The aim is to find the biaxial strain in its plane at which BN (single layer) has a mean nearest-neighbour distance of 1.4555 Å, within 0.0020 Å. The runs were made with PBEsol in GPAW. For this question the available settings are 0, +0.75, +1.5 and +3 %. No other values can be computed.

The result of the first run, at 0 %, is 1.4455 Å. It is known that stretching a crystal usually moves its atoms apart. As the value obtained so far is too low, the search moves to +1.5 %, and the result there is 1.4672 Å.

Following a straight line through the last two runs, the target lies near +0.69 %. The next run uses +0.75 %, the nearest setting, and gives 1.4563 Å. The target, 1.4555 Å, is reached within the tolerance, so the search ends.